The question is which of 11 crystals of four elements reaches an elastic constant C11 of 119.58 GPa to within 10.00 GPa. Candidates are calculated one after another with PBEsol in VASP 6.6.1. The formation energy of each candidate is known from earlier calculations and is listed below.

```
candidate,structure,formation energy (eV/atom)
LiBePS4,I-4,-0.7513
Zn4TeSeS2,P3m1,-0.6189
Ga2CuSbS2,I-4m2,-0.3329
HfTiCO,P4/mmm,-1.7820
BaNaTi2O6,P4/mmm,-2.7848
ZrHf2CN2,I4mm,-1.6983
Be3CdSe3S,R3m,-0.7074
Ti4PdPt3Ge4,P-43m,-0.8373
Ca6SiSnO2,P4/mmm,-1.6268
Ba2YNbO6,Fm-3m,-3.2128
Ba2LaTaO6,Fm-3m,-3.1781
```

For crystals of four elements, previous results show that the elastic constant C11 is mostly lower where the formation energy is higher. The next candidate is chosen with this in mind.

The calculation of ZrHf2CN2, as first candidate, yields 515.78 GPa.

Too high. Moving to a higher formation energy, the search takes Ga2CuSbS2, whose formation energy is -0.3329 eV/atom, and obtains 117.49 GPa.

That identifies the crystal in question, and the search stops here.